I tried to identify which of 11 films with (11-20) faces that contain tellurium has an electron affinity matching 2.8 eV within 0.1 eV. For this I ran HSEsol calculations in VASP 6.6.1, one candidate at a time. The atomic positions and cell shapes come from a relaxation that I had done before with PBEsol. The table below lists the band gap of each candidate, taken from earlier calculations.

| candidate | crystal structure | film | band gap (eV) |
|---|---|---|---|
| GeTe(11-20) | R3m | 16.6 Å | 0.9 |
| Cd2HgTe2Se(11-20) | P3m1 | 4.5 Å | 2.4 |
| Bi4Te3(11-20) | R-3m | 8.9 Å | 0.3 |
| SnPbTeSe(11-20) | R3m | 8.7 Å | 1.1 |
| ZnCdTeSe(11-20) | P3m1 | 8.5 Å | 2.4 |
| Zn2TeSe(11-20) | P3m1 | 6.2 Å | 2.9 |
| Sn2TeSe(11-20) | R-3m | 8.7 Å | 0.9 |
| Pb2TeS(11-20) | R-3m | 4.4 Å | 2.1 |
| Pb5Te4Se(11-20) | R-3m | 4.5 Å | 1.6 |
| Hg2TeSe(11-20) | R3m | 11.2 Å | 0.9 |
| MgZnTe2(11-20) | R3m | 4.4 Å | 3.4 |

I chose the next candidate based on earlier results for films with (11-20) faces that contain tellurium, where a larger band gap usually comes with a smaller electron affinity. I began the search with Bi4Te3(11-20) and obtained 4.1 eV. To bring the result down, I went to Cd2HgTe2Se(11-20), which has a larger band gap (2.4 eV). Its result was 3.4 eV. Because the result was too high, I looked for a larger band gap and chose MgZnTe2(11-20) at 3.4 eV. I got 2.8 eV. That meets the target of 2.8 eV within the tolerance, so this is the crystal I wanted, found after three runs.